## Which of the crystals of space group P3m1 that contain tellurium has the wanted formation energy

There are 15 crystals of space group P3m1 that contain tellurium to choose from. We look for one with a formation energy of -0.487 eV/atom, within 0.020 eV/atom, calculating one candidate at a time with LDA in CP2K. The mean nearest-neighbour distance of each candidate has been calculated before. The table that follows reports these results.

| candidate | mean nearest-neighbour distance (Å) |
|---|---|
| Bi5SbTe5Se | 3.045 |
| ScGaTe3 | 2.725 |
| Ga2GeSb2Te7 | 2.880 |
| GaBiTeSe2 | 2.793 |
| AlAgSb2Te5 | 2.910 |
| InGeSb3Te7 | 2.967 |
| GaGe2BiTe5 | 2.898 |
| Ga2TeSe | 2.480 |
| Ga3InTe2Se2 | 2.549 |
| Zn2Hg2TeS3 | 2.421 |
| Cd3HgTe2SeS | 2.629 |
| MgZnTe2 | 2.668 |
| Hg3TeSe2 | 2.658 |
| TiSnTeS3 | 2.524 |
| Ga4Te2SeS | 2.465 |

Earlier work on crystals of space group P3m1 that contain tellurium shows a common tendency. Those with the larger mean nearest-neighbour distance mostly also have the higher formation energy. The next candidate is chosen with this in mind.

We begin with Bi5SbTe5Se, which gives -0.181 eV/atom.

The result exceeds the target. We therefore turn to ScGaTe3, whose mean nearest-neighbour distance of 2.725 Å is smaller. Its value is -0.500 eV/atom.

This value is close enough to the target of -0.487 eV/atom. The search among the crystals ends here.